The task is to find, among 15 crystals that contain tin, a crystal whose band gap is 2.224 eV within 0.090 eV. Each candidate is calculated in turn with PBEsol, using CP2K. All geometries were taken from earlier relaxations with PBE. We start from the following table, which gives the known mean atomic mass of each candidate.

```
candidate           mean atomic mass (u)
SnSiO4 (Pmn2_1)                     35.1
ZrSiSnC (P3m1)                      62.5
Si6Ge3Sn2C5 (Imm2)                  42.7
Cs2CdSnI6 (P4/m)                   125.8
Hf2Sn3O10 (Cmmm)                    58.2
SrZr2SnO6 (Amm2)                    48.5
Ti2SiSnO8 (I-4m2)                   30.9
In3Pt3Sn2 (Pmm2)                   145.9
BaSn2PbO6 (Pmm2)                    67.8
Ti5SnN8 (R-3m)                      33.6
Ge5SnN8 (Pm)                        42.4
GeSnSe2 (R-3m)                      87.3
ZnSnO3 (C2/m)                       46.4
ZnCdSnO4 (Pmma)                     51.5
Pd5SnBi (R3m)                      122.8
```

Earlier results for crystals that contain tin show that those with a higher mean atomic mass mostly have a smaller band gap. We use this to guide the choice. Take ZnCdSnO4 first. Its calculated band gap is 0.276 eV. That is too low, so we turn to a crystal with a lower mean atomic mass: Ti2SiSnO8, whose mean atomic mass is 30.9 u. It gives 2.239 eV. So this is the crystal we were seeking, and no further candidates need be examined.